At what strain along [100] under uniaxial stress does the volume per atom of Sr2TiO4 (I4/mmm) come to 13.87 Å³, within a tolerance of 0.01 Å³? Calculations with PET-OMat-S in UPET are used to find out. For this question the available runs cover -1, 0, +1 and +2 % only.

The first run, at 0 %, gives 13.95 Å³. Given that stretching a crystal usually gives it more volume, a result that is too high calls for a move toward -1 %. The run there gives 13.87 Å³. The value is close enough to the target of 13.87 Å³, which ends the search after two runs.